### Setting the density of Sb (R-3m) through the choice of share of Sb replaced by As

At which share of Sb replaced by As does the density of Sb (R-3m) come to 6.03 g/cm³, within 0.04 g/cm³? This is determined with PBE in CP2K. Runs exist for 0, 37.5, 62.5, 75 and 100 % and for no other setting.

The first run, at 100 %, gives 5.50 g/cm³.
The first run used an extreme setting and gave a value below the target, so only settings on one side remain. The next is 75 %, which gives 5.64 g/cm³.
A linear estimate from the last two runs puts the target at about 5 %. The nearest setting available is 0 %, which gives 6.27 g/cm³.
A straight line through the last two runs reaches the target at about 29 %. The nearest available setting, 37.5 %, gives 6.03 g/cm³.
This lies within tolerance, so the search stops after four runs.

The table below gives every run in chronological order.

| share replaced (%) | density (g/cm³) |
|---|---|
| 100 | 5.50 |
| 75 | 5.64 |
| 0 | 6.27 |
| 37.5 | 6.03 |